Dependence of the band gap of GaInSe2 (R3m) on the number of layers

Calculations with SCAN, performed in VASP, are used to find the number of layers at which GaInSe2 (R3m) has a band gap of 1.02 eV, allowing a deviation of 0.06 eV. All structures had first been relaxed using PBE+D3(BJ), and these calculations start from the relaxed geometries. Calculations are available only at the settings 1, 2, 3 and 4 layers.

A first calculation at 2 layers gives a value of 1.29 eV. Since the result is too high and its dependence on the setting is not yet known, a second calculation is made at 1 layer, giving 1.92 eV. The change went the wrong way. A calculation on the other side, at 3 layers, yields 0.99 eV. This is close enough to the target of 1.02 eV, and the search stops.